# A screen of crystals that contain indium by formation energy

To find which of 9 crystals that contain indium reached a formation energy of −0.35 eV/atom, within 0.05 eV/atom, candidates were calculated singly with HSE06 in the unnamed code. Earlier calculations had already given the mean nearest-neighbour distance of each candidate, as listed below.

| candidate | structure | mean nearest-neighbour distance (Å) |
|---|---|---|
| InPF6 | R-3 | 1.8005 |
| Ga3In2N5 | R3m | 1.9900 |
| InSb | Pmna | 3.0335 |
| In7Ag | P-6m2 | 3.2678 |
| ScGa2InSe6 | Imm2 | 2.5348 |
| InSb | R-3m | 3.0339 |
| Ga2In2Bi3As | Pmm2 | 2.7172 |
| ScInN2 | P3m1 | 2.1503 |
| Sc3GaInN5 | Imm2 | 2.1896 |

Earlier results for crystals that contain indium showed that those with a larger mean nearest-neighbour distance mostly had a higher formation energy, and this guided the choice.

1. The first candidate was InPF6, with a formation energy of −2.57 eV/atom.
2. With the result too low, the next pick was InSb (R-3m), whose mean nearest-neighbour distance was larger at 3.0339 Å. It gave 0.00 eV/atom.
3. A straight line through the last two results put the target at a mean nearest-neighbour distance of about 2.8659 Å. Of the remaining candidates, Ga2In2Bi3As came nearest, with 2.7172 Å, and it gave −0.09 eV/atom.
4. With the result too high, the next pick was ScGa2InSe6, whose mean nearest-neighbour distance was smaller at 2.5348 Å. It gave −0.83 eV/atom.

The search ended without a match. Judging by the results so far and the rule that had guided the search, the crystal we wanted should have had a mean nearest-neighbour distance between 2.5348 Å and 2.7172 Å, yet none of the untried candidates fell in that range. The closest result, after four runs, was that of Ga2In2Bi3As, at −0.09 eV/atom.